This section describes how I searched for the strain along [100] under uniaxial stress at which the transverse strain of Ga2Tl2Te3Se (Fmm2) equals 0.46 % within 0.04 %, with calculations at the PBEsol level in VASP. Only -1.5, -0.75, +0.75 and +1.5 % can be used as settings.

The first run, at +1.5 %, gives -0.40 %. I found the value to be too low. As a crystal that is stretched in one direction usually shrinks across it, the next setting to try was +0.75 %, and it gave -0.20 %. Drawing a straight line through the two most recent results puts the target at roughly -1.72 %. The nearest setting I can use is -1.5 %. It gives 0.44 %. That is close enough to the target of 0.46 %, and no further runs were needed.